### A worked example: setting the density of ZnAl2SnN4 (Pm) through the biaxial strain in the (001) plane

This section shows how the biaxial strain in the (001) plane needed for a density of 4.990 g/cm³ in ZnAl2SnN4 (Pm) can be found by calculation. We accept a deviation of 0.009 g/cm³ and use PBEsol in GPAW. The calculations can be carried out only at the following settings: -1, 0, +1 and +2 %.

At 0 %, the calculated value is 5.121 g/cm³. The current value is too high. From physics we expect the following: stretching a crystal usually lowers its density. Following this, we continue with +2 % and obtain 4.995 g/cm³. Since this value is close enough to the target of 4.990 g/cm³, the search is complete. It took two runs.